There are 14 crystals that contain cadmium to choose from, and the target is an effective electron mass of 0.28 mₑ, within 0.06 mₑ. Each candidate gets its own PBE calculation in CP2K. Before these calculations, the crystal structures had been relaxed with PBEsol. The table below lists the band gap of each candidate, taken from earlier calculations.

| candidate | band gap (eV) |
|---|---|
| MgCd2Te2Se (P3m1) | 0.6 |
| CdGeP2 (I-42d) | 0.9 |
| MgZn4Cd3O8 (P3m1) | 0.5 |
| ZnCdHgS3 (P3m1) | 0.6 |
| MgCdGe2O6 (Pmn2_1) | 1.8 |
| Zn2In2CdO6 (R3m) | 0.4 |
| ZnIn4CdSe8 (C2) | 0.9 |
| Sc4ZnCdSe8 (C2) | 1.9 |
| MgCdW2O8 (P2) | 3.2 |
| TiCdH2O4 (Pm) | 2.4 |
| Mg4Cd4Se3S5 (R3m) | 1.1 |
| Ca5CdO6 (Cm) | 2.5 |
| ZnCd6Te6S (Cm) | 0.7 |
| MgHf2CdO6 (Pmn2_1) | 3.3 |

Previous results offer a hint for crystals that contain cadmium: where the band gap is larger, the effective electron mass is mostly larger too. First up is TiCdH2O4, with a result of 1.70 mₑ. Since the value is above the target, MgZn4Cd3O8 follows, its band gap of 0.5 eV being smaller. It returns 0.11 mₑ. A straight line through the last two results puts the target at a band gap of about 0.7 eV. Of the candidates left, ZnCd6Te6S comes nearest (0.7 eV), and it gives 0.07 mₑ. Against expectation, ZnCd6Te6S lands further from the target. Clearly band gap alone does not decide the outcome, and the search continues. To bring the value up, a crystal with a larger band gap is chosen: CdGeP2, at 0.9 eV. It gives 0.08 mₑ. Since the value is below the target, Mg4Cd4Se3S5 follows, its band gap of 1.1 eV being larger. It returns 0.17 mₑ. Below the target, then. Next in line is MgCdGe2O6, chosen for its larger band gap of 1.8 eV, and it gives 0.26 mₑ. That matches the target of 0.28 mₑ, so this crystal is the one sought.